**Search over biaxial strain in the (001) plane for a target density of states near the Fermi level in V3Si (Pm-3n)**

This section follows a search for the biaxial strain in the (001) plane that brings the density of states near the Fermi level of V3Si (Pm-3n) to 1.405 states/eV per atom, with a tolerance of 0.010 states/eV per atom, based on PBEsol runs in ABINIT 10.8.3. Runs are available at 0, +1, +2 and +3 % and at no other settings, which means the setting in question can only be one of these.

At 0 %, the first value obtained is 1.487 states/eV per atom. With the first run placed at an extreme setting and its result too high, the remaining choices all lay on one side of it. The search therefore continued with +1 %, and the result there was 1.409 states/eV per atom. The result is within the tolerance of the target, which concludes the search.